The aim is to find the strain along [110] under uniaxial stress at which the mean nearest-neighbour distance of GaIn3P4 (P-43m) reaches 2.4683 Å, to within 0.0010 Å. This is answered with PBE calculations in VASP. The set of permitted settings is limited to -3, -2, -1 and 0 %, and any run must use one of these.

Starting at 0 % yields 2.4767 Å.

The value so far is too high. Since stretching a crystal usually moves its atoms apart, the next setting lies on the side this indicates, and -1 % gives 2.4709 Å.

Still short of the target, though heading the right way, so the next run goes on to -3 %. The result is 2.4600 Å.

The runs at -3 % and -1 % now bracket the target. A run at the intermediate setting -2 % gives 2.4654 Å.

No setting meets the tolerance. The target of 2.4683 Å lies between the results for the neighbouring settings -2 % and -1 %, but neither is close enough. The nearer is -1 %, at 2.4709 Å. A straight line between the two results reaches the target at about -1.5 %.